Reaching a chosen electron affinity in CdO (rock salt) by adjusting the thickness of a film with (001) faces

At which thickness of a film with (001) faces does CdO (rock salt) attain an electron affinity of 4.761 eV, within 0.008 eV? HSE06 calculations in VASP address this. Crystal structures were relaxed beforehand with r2SCAN. We considered exclusively the values 7.1, 9.4, 11.8 and 14.1 Å.

The first run, at 11.8 Å, gives 4.712 eV. Below target after one run, the search continues at 7.1 Å, with a result of 4.603 eV. Since the previous step moved away from the target, the search turns to 14.1 Å, yielding 4.756 eV. Agreement with the target of 4.761 eV is within the tolerance, which concludes the search after three runs.